This search uses PBEsol in Quantum ESPRESSO 7.5 to find the share of P replaced by N at which GaP (R-3m) reaches a lattice parameter a of 6.618 Å within 0.060 Å. Runs were not possible at arbitrary settings. We could use 0, 16.7, 66.7, 83.3 and 100 % and no others.

Our first calculation is at 66.7 %. The result is 5.842 Å.

The result lies below the target, but from a single run the right direction is unknown. A run at 83.3 % gives 5.657 Å.

Since the result moved further from the target, we switch to the other side and run at 16.7 %, which yields 6.427 Å.

The last two runs define a straight line, and it meets the target at about 0 %. Since 0 % is the nearest setting we can use, we run there and find 6.635 Å.

This meets the target: at 0 %, the value is 6.635 Å. The search took four runs.

To see the runs side by side, the table below gives each of them in the order it was carried out.

| share replaced (%) | a (Å) |
|---|---|
| 66.7 | 5.842 |
| 83.3 | 5.657 |
| 16.7 | 6.427 |
| 0 | 6.635 |